## Screening crystals of space group P1 by band gap

The task is to find, among 11 crystals of space group P1, a crystal whose band gap is 1.22 eV within 0.20 eV. The calculations use PBE in GPAW. They are done one candidate at a time. These calculations use structures that were relaxed with PBEsol.

The mean atomic mass is available for all candidates:

| candidate | mean atomic mass (u) |
|---|---|
| Si2AsP3O14 | 22.4 |
| Sc2GeTe2Se2 | 82.2 |
| ScInSiGeO7 | 33.9 |
| Al4GaInN6 | 31.4 |
| AlGaIn2Te6 | 109.2 |
| AuPtGe2Sn6 | 125.0 |
| Y2Al3GaN6 | 34.4 |
| ZrHf3O8 | 62.9 |
| BaSrCd2As4O14 | 44.2 |
| Sn4Se5S3 | 80.5 |
| SiGeC2O8 | 21.1 |

We know something from earlier results. In crystals of space group P1, the band gap is mostly smaller when the mean atomic mass is higher. The search uses this.

We start with ScInSiGeO7. The result is 3.44 eV. Too high. The next choice is Sn4Se5S3, whose mean atomic mass is higher, at 80.5 u. Its result is 1.29 eV. This is the crystal we wanted. No further candidates are needed.